### Screening point defects in crystals that contain antimony for a target change in volume per atom

Among 15 point defects in crystals that contain antimony, one with a change in volume per atom of 0.83 % within 0.10 % is sought. r2SCAN calculations in VASP, one candidate at a time. Below are the distances to the site's neighbours of all candidates, as calculated earlier.

```
candidate     crystal structure                      defect  mean distance to neighbours (Å)
Al3SbAs2                   P3m1  Te-doped, cell of 24 atoms                            2.710
La2Zn2SbAsO2               P4mm                      25% Ga                            2.828
PbSbS2Br                   C2/m  As-doped, cell of 30 atoms                            2.842
AlGa3Sb2As2                Pmm2                    12.5% Ge                            2.451
Al2GaSb3                   P3m1  Si-doped, cell of 24 atoms                            2.452
NaCdSb                     Pnma                      25% Te                            3.243
GaIn2Sb2As                 P3m1  Se-doped, cell of 24 atoms                            2.727
Al4Ga2Sb3As3                 Cm                    16.7% Se                            2.580
Ba2AgSb                 Heusler  Cd-doped, cell of 32 atoms                            3.682
AlInSbAs                    R3m  Zn-doped, cell of 28 atoms                            2.580
YSb                 zinc blende  Zr-doped, cell of 32 atoms                            2.822
IrSb3                      Im-3  Pb-doped, cell of 32 atoms                            2.858
AlGa3Sb4                    R3m  Ti-doped, cell of 32 atoms                            2.707
Al2GaInSb4                   Cm  Pb-doped, cell of 32 atoms                            2.945
Ga6Sb5As                     Cm  Sn-doped, cell of 36 atoms                            2.829
```

The search is guided by earlier results for point defects in crystals that contain antimony: where the distance to the site's neighbours is larger, the change in volume per atom is mostly larger as well.

First candidate: Sn-doped Ga6Sb5As, 2.02 %. Above the target, so a smaller distance to the site's neighbours is tried next. AlGa3Sb2As2 with 12.5% Ge, at 2.451 Å, gives 0.09 %. Below the target, so a larger distance to the site's neighbours is tried next. Ti-doped AlGa3Sb4, at 2.707 Å, gives 0.76 %. This crystal is the one looked for, and the search ends here.